**Which of the point defects in crystals that contain molybdenum has the wanted change in volume per atom**

Which of 9 point defects in crystals that contain molybdenum has a change in volume per atom of -1.32 %, within 0.04 %? The change in volume per atom is calculated for one candidate at a time, with PET-MAD-S 1.6+D3(BJ) in UPET 0.3.1. Earlier calculations report the distance to the site's neighbours for all candidates. The values are collected in the following table.

| candidate | crystal structure | defect | mean distance to neighbours (Å) |
|---|---|---|---|
| Mo4Se5S3 | P3m1 | As-doped, cell of 36 atoms | 2.559 |
| MoSe2 | R3m | As-doped, cell of 36 atoms | 2.544 |
| MoSeS | R3m | Br-doped, −3% biaxial strain in the (0001) plane, cell of 36 atoms | 2.569 |
| Mo4SeS7 | Cm | 25% Cr | 2.319 |
| W3MoTe8 | Pmm2 | Bi-doped, cell of 24 atoms | 2.853 |
| Mo4Te3Se5 | P3m1 | S-doped, cell of 36 atoms | 2.420 |
| W3MoSe4S4 | Pm | P-doped, cell of 24 atoms | 2.419 |
| WMoO4 | P-6m2 | Cr-doped, +2% biaxial strain in the (0001) plane, cell of 24 atoms | 2.048 |
| WMoTeS3 | P3m1 | P-doped, cell of 24 atoms | 2.436 |

For point defects in crystals that contain molybdenum, earlier results link the distance to the site's neighbours and the change in volume per atom. A larger distance to the site's neighbours mostly means a larger change in volume per atom. The choice of candidates follows this rule. P-doped WMoTeS3 is the first candidate. It gives -0.36 %. Since the value is too high, we move to a smaller distance to the site's neighbours. The candidate is Mo4SeS7 with 25% Cr (2.319 Å), which gives -1.34 %. The value fits the target within the tolerance. The search ends after two runs.